Finding the share of Ca replaced by Sr that gives Ca4Al6O13 (I-43m) a chosen lattice parameter a

This section searches for the share of Ca replaced by Sr that brings the lattice parameter a of Ca4Al6O13 (I-43m) to 9.05 Å, to within 0.02 Å, using rigid-ion Morse calculations in LAMMPS 22 Jul 2025. Runs are possible at 0, 25, 50, 75 and 100 %, and not at any setting in between.

A first run is made at 75 %. It gives 8.98 Å. With the result too low and only one point so far, a second run at 25 % is needed. It yields 8.83 Å. A linear estimate from the last two results places the target near 98 %, so the next run is at 100 %, the closest setting. It gives 9.06 Å. This is close enough to the target to fall within the tolerance, and the search finishes with three runs.